**Looking through crystals that contain sulfur for a set maximum zone-centre phonon frequency without LO shift**

Which of 13 crystals that contain sulfur has a maximum zone-centre phonon frequency without LO shift of 276 cm⁻¹, within 6 cm⁻¹? The maximum zone-centre phonon frequency without LO shift is calculated with PBE+D3(BJ) in VASP, one candidate at a time.

The following table shows the mean nearest-neighbour distance of each candidate. These values come from earlier calculations.

<table>
<tr><th>candidate</th><th>structure</th><th>mean nearest-neighbour distance (Å)</th></tr>
<tr><td>HfSeS</td><td>P3m1</td><td>2.5788</td></tr>
<tr><td>MoTeS</td><td>R3m</td><td>2.5155</td></tr>
<tr><td>BiSI</td><td>Pnma</td><td>2.8213</td></tr>
<tr><td>W2TeS3</td><td>Pmc2_1</td><td>2.4581</td></tr>
<tr><td>CdS</td><td>zinc blende</td><td>2.5387</td></tr>
<tr><td>Pt2TeSe2S</td><td>P3m1</td><td>2.5325</td></tr>
<tr><td>GeSnSe2S2</td><td>Pm</td><td>2.5280</td></tr>
<tr><td>In2SeS</td><td>P2_1/m</td><td>2.6215</td></tr>
<tr><td>WMoS4</td><td>P-6m2</td><td>2.4030</td></tr>
<tr><td>InSbS3</td><td>R3m</td><td>2.6353</td></tr>
<tr><td>ZrMoS4</td><td>P-6m2</td><td>2.4842</td></tr>
<tr><td>NbSbS4</td><td>P-6m2</td><td>2.5602</td></tr>
<tr><td>Ga2TeS</td><td>P-6m2</td><td>2.4719</td></tr>
</table>

Among crystals that contain sulfur, a larger mean nearest-neighbour distance usually goes with a lower maximum zone-centre phonon frequency without LO shift. The search uses this as a guide.

The first candidate is In2SeS. Its maximum zone-centre phonon frequency without LO shift comes out at 284 cm⁻¹.

The result is too high. The next pick is InSbS3, with a larger mean nearest-neighbour distance of 2.6353 Å. It returns 289 cm⁻¹.

The result for InSbS3 moved away from the target, against the rule of thumb. So the mean nearest-neighbour distance is not all that counts. The search goes on. To bring the result down toward the target, we choose a larger mean nearest-neighbour distance: BiSI with 2.8213 Å, giving 281 cm⁻¹.

The result falls within the tolerance. This is the crystal the search set out to find.